Question: for which biaxial strain in the (11-20) plane is the volume per atom of PdTeSe (P3m1) equal to 21.783 Å³, within 0.040 Å³? I settle it with calculations at the PBE+D3(BJ) level in GPAW 26.7.0. I can only carry out calculations at -2, -1, 0, +1 and +2 % and at no other setting.

Starting at 0 %, I get 21.467 Å³.

With the value too low, I use the fact that stretching a crystal usually gives it more volume and pick +2 % next. This gives 21.856 Å³.

Since the results at 0 % and +2 % bracket the target, I run next at +1 %, between the two, and get 21.674 Å³.

No setting meets the tolerance. +1 % and +2 % are neighbours and bracket the target of 21.783 Å³, yet both miss it. I take +2 % as the closest, with 21.856 Å³, and note that linear interpolation puts the target at about +1.6 %.

The following table gathers the runs in sequence, from the first to the last.

| strain (%) | volume per atom (Å³) |
|---|---|
| 0 | 21.467 |
| 2 | 21.856 |
| 1 | 21.674 |